Task: set the pressure so that the lattice parameter c of Nb2AlC (P6_3/mmc) is 13.8347 Å, within 0.0070 Å. Method: PBE. Program: VASP 6.6.1. The available settings are 0, 2, 4 and 6 GPa. No other setting can be run.

At 2 GPa, the first run gives 13.8801 Å. The value so far is too high. Since pressure usually shortens the lattice parameters, the next setting is 6 GPa. It gives 13.7878 Å.

A straight line through the last two runs reaches the target at about 4.0 GPa. The nearest available setting is 4 GPa. It gives 13.8325 Å. This is close enough. The search stops.